The target is a volume per atom of 15.754 Å³, within 0.800 Å³. The candidates are 12 crystals that contain indium. Each is calculated in turn with PBEsol+D3(BJ) in GPAW.

The mean atomic mass is known for all candidates. The table gives it.

| candidate | mean atomic mass (u) |
|---|---|
| Ga3InSb4 (P3m1) | 101.4 |
| RbCaInP2 (P-4m2) | 60.5 |
| GaInO3 (R-3) | 46.5 |
| AlGaIn2O6 (R3) | 42.2 |
| GaIn3N4 (P3m1) | 58.8 |
| NaInH4 (R-3m) | 23.6 |
| GaInSb2 (P3m1) | 107.0 |
| GaInP2 (P3m1) | 61.6 |
| GaInTe2 (P4/mmm) | 109.9 |
| InSb (rock salt) | 118.3 |
| AlInP2 (P-4m2) | 50.9 |
| InHF2 (P4/mmm) | 38.5 |

For crystals that contain indium, mean atomic masses and volumes per atom mostly rise together in earlier results. So a higher mean atomic mass points to a larger volume per atom. The choice follows this rule.

The first candidate is InSb. Its volume per atom comes out as 26.166 Å³. The value is too high. We choose GaInP2, whose mean atomic mass is lower, at 61.6 u. It returns 22.304 Å³. The result lies above the target. So we move to a lower mean atomic mass. InHF2, with 38.5 u, gives 16.082 Å³. This matches the target of 15.754 Å³. The crystal sought is found after three runs.